### Which of the films with (11-20) faces has the wanted ionisation energy

This search goes through 12 films with (11-20) faces for an ionisation energy of 4.832 eV, within 0.050 eV. revTPSS calculations in VASP 6.6.1 treat one candidate at a time. Before these calculations, each structure was relaxed with r2SCAN. Known values of the band gap, from earlier calculations:

| candidate | crystal structure | film | band gap (eV) |
|---|---|---|---|
| MgHgTe2(11-20) | R3m | 4.6 Å | 2.120 |
| Sn3TeSe2(11-20) | P-3m1 | 8.7 Å | 0.783 |
| NaTaN2(11-20) | R-3m | 9.3 Å | 1.620 |
| AlP(11-20) | wurtzite | 15.4 Å | 1.928 |
| Sn3Te2Se(11-20) | P-3m1 | 8.7 Å | 0.704 |
| InSb(11-20) | wurtzite | 9.2 Å | 1.103 |
| MgSe(11-20) | wurtzite | 8.4 Å | 3.214 |
| AlGa2In2Sb5(11-20) | R3m | 9.0 Å | 0.755 |
| AgHF2(11-20) | R-3m | 7.4 Å | 2.023 |
| SnPb2Se3(11-20) | P-3m1 | 4.3 Å | 1.393 |
| Mg4Se3S(11-20) | P-6m2 | 11.1 Å | 2.545 |
| AlGa4Sb2As3(11-20) | R3m | 8.3 Å | 0.876 |

In earlier results for films with (11-20) faces, band gap and ionisation energy mostly rise together. A candidate with a larger band gap is therefore expected to have a higher ionisation energy.

For AgHF2(11-20), the first candidate, the ionisation energy comes out as 5.929 eV. That is too high, so the next candidate has a smaller band gap: AlGa4Sb2As3(11-20), at 0.876 eV. It gives 4.881 eV. This crystal meets the target of 4.832 eV, and the search ends after two runs.